# Searching crystals that contain lead for a given formation energy

Out of 13 crystals that contain lead, which one has a formation energy of −0.64 eV/atom, to within 0.04 eV/atom? I calculated the candidates one by one with PET-OMAD-S in UPET. Here is the mean nearest-neighbour distance for each candidate, taken from earlier calculations:

```
candidate   structure  mean nearest-neighbour distance (Å)
Y5Pb3        P6_3/mcm                               3.1115
GaIr2Pb         P-6m2                               2.6128
La2ZnAg4Pb       R-3m                               2.9009
CsAgPb2Br6     P4/mmm                               3.0917
Si5Ge5PbC          Cm                               2.2536
SiGeSnPb           Pm                               2.5627
ZnSnPbS3         I4mm                               2.4583
CdPb4Se5        I-4m2                               2.8457
Rb2PbCl6        Fm-3m                               2.7766
Si7PbC8           R3m                               1.9013
LaPb3Te4        Pm-3m                               3.2317
Li2PbAsP         P4mm                               2.5910
Ge2SnPb3         P3m1                               2.7619
```

Among crystals that contain lead, the earlier results show a trend: a larger mean nearest-neighbour distance mostly comes with a lower formation energy. This tells us where to look.

The first candidate is GaIr2Pb, with a formation energy of 0.13 eV/atom. The value is above the target. A crystal with a larger mean nearest-neighbour distance is needed, so I took LaPb3Te4 (mean nearest-neighbour distance of 3.2317 Å), and it gives −0.63 eV/atom. With this result the crystal counts as a match for −0.64 eV/atom, and no further candidates need to be checked.